We determine the biaxial strain in the (100) plane at which the mean nearest-neighbour distance of YNi (Pnma) reaches 2.6755 Å, within 0.0009 Å, using PBEsol calculations in VASP 6.6.1. Calculations are available only at 0, +0.75, +1.5 and +2.25 %.

At +2.25 %, the first calculation yields 2.6784 Å. It is known that stretching a crystal usually moves its atoms apart. As the result was too high, the search moved to +0.75 % and obtained 2.6709 Å. Drawing a straight line through the last two results gives about +1.67 % for the target. At +1.5 %, the nearest setting available, the result is 2.6738 Å. The target of 2.6755 Å lies between the results for +1.5 % and +2.25 %, which are neighbouring settings, but neither is within the tolerance. The closer one is +1.5 %, with 2.6738 Å. Linear interpolation between the two reaches the target at about +1.78 %.